## Search over thickness of a film with (111) faces for a given density of states near the Fermi level in MnBe3 (Cu3Au type)

The aim is to find the thickness of a film with (111) faces at which the density of states near the Fermi level of MnBe3 (Cu3Au type) comes to 0.37 states/eV per atom, within 0.01 states/eV per atom, using r2SCAN calculations in the unnamed code. PBEsol was used beforehand to relax the crystal structures. The accessible settings are limited to 5.6, 7.4, 9.3 and 11.2 Å, and no intermediate values can be run.

The search starts at 9.3 Å, which gives 0.42 states/eV per atom. Since the value is too high and a single run gives no direction, a second run follows at 7.4 Å, giving 0.43 states/eV per atom.

Since the last step went the wrong way, the next run is made at 11.2 Å instead, giving 0.38 states/eV per atom. The search is complete, since this value is within the tolerance.